# Searching crystals of four elements for a wanted mean nearest-neighbour distance

Among 15 crystals of four elements, we look for one whose mean nearest-neighbour distance comes to 2.34 Å, with a tolerance of 0.03 Å. We compute the mean nearest-neighbour distance candidate by candidate, using r2SCAN+rVV10 in the unnamed plane-wave code. The table below lists the known mean atomic mass of each candidate.

| candidate | mean atomic mass (u) |
|---|---|
| Al6Ni2PtRh3 (P4mm) | 65.3 |
| SrCaTi2O6 (Pmm2) | 31.9 |
| Ba2LaTaO6 (Fm-3m) | 69.1 |
| TaVMoO8 (P1) | 41.4 |
| Zr2SiSnO8 (Cmm2) | 38.1 |
| ReW3Te4Se4 (P3m1) | 130.3 |
| ZnCdSn2O6 (R3) | 51.1 |
| W4Te3Se3S2 (P3m1) | 118.3 |
| RbKNb2O6 (P4/mmm) | 40.6 |
| GaInSbAs (Cm) | 95.3 |
| TiSnPb2O6 (Fm-3m) | 67.7 |
| LaZnSbS (P4/nmm) | 89.5 |
| GeBiSb3Te7 (P3m1) | 128.3 |
| YSc2In2N5 (Imm2) | 47.8 |
| ZrHfTiN3 (Imm2) | 59.9 |

The choice follows a trend from earlier results. In crystals of four elements, the mean nearest-neighbour distance is mostly larger when the mean atomic mass is higher.

The search opens with ZnCdSn2O6, which gives 2.05 Å.

To raise the result, we look for a crystal with a higher mean atomic mass. LaZnSbS, at 89.5 u, gives 2.78 Å.

Drawing a straight line through the last two points, we find the target at a mean atomic mass of roughly 66.4 u. We choose Al6Ni2PtRh3, whose mean atomic mass of 65.3 u lies closest, and obtain 2.54 Å.

To bring the result down, we look for a crystal with a lower mean atomic mass. ZrHfTiN3, at 59.9 u, gives 2.20 Å.

The search toward the target of 2.34 Å ends without a match. Based on the results and the rule I follow, the mean atomic mass should lie between 59.9 u and 65.3 u, but none of the candidates I have not yet tried falls there. The closest value belongs to ZrHfTiN3: 2.20 Å.